We searched for the biaxial strain in the (100) plane at which the density of Si4Ge (Cm) equals 2.887 g/cm³ to within 0.004 g/cm³. All runs used PET-OMat-S as implemented in UPET. Only the settings -1, -0.5, 0, +0.5 and +1 % can be computed.

We started at 0 % and obtained 2.928 g/cm³. So far the result is too high. It is known that stretching a crystal usually lowers its density. The search therefore moves to +1 %. There the value is 2.885 g/cm³. This lies within the tolerance of the target value. No further runs are needed. An interpolation between the runs places the exact value of 2.887 g/cm³ at about +0.953 %.